Search over share of Hf replaced by Zr for a target density of states near the Fermi level in Hf3AlN (Cmcm)

Calculations with AM05 in Quantum ESPRESSO 7.5 were used to establish at which share of Hf replaced by Zr the density of states near the Fermi level of Hf3AlN (Cmcm) comes to 0.60 states/eV per atom, with a tolerance of 0.01 states/eV per atom. These calculations start from structures relaxed with a different method, r2SCAN. Only the settings 0, 33.3, 66.7, 83.3 and 100 % can be used for the runs.

At 66.7 %, the first calculation yielded 0.58 states/eV per atom. A value below the target was obtained, and one run alone gives no direction, so 100 % was tried next, with the result 0.62 states/eV per atom. A linear estimate from the last two results places the target near 83 %. The closest available setting is 83.3 %, which gave 0.60 states/eV per atom. This is within the tolerance of the target, and the search was ended after three runs.